We seek the biaxial strain in the (0001) plane at which MgI2 (CdI2 type) has a strain normal to the plane of -1.06 %, to within 0.20 %. The strain normal to the plane is calculated with CHGNet 0.3.0+D3(BJ) using the chgnet package. Consider only -2, -1, +1 and +2 %, since runs at any other setting are not possible here.

We begin at -1 % and obtain 0.98 %.
With the value too high, the next setting is chosen on the side indicated by the fact that a crystal that is stretched in a plane usually gets thinner across it. This is +2 %, and the result is -1.81 %.
A straight line through the last two runs reaches the target at about +1.2 %. The nearest available setting is +1 %, which gives -1.04 %.
The result is within the tolerance of the target value, so no further run is needed. The search took three runs.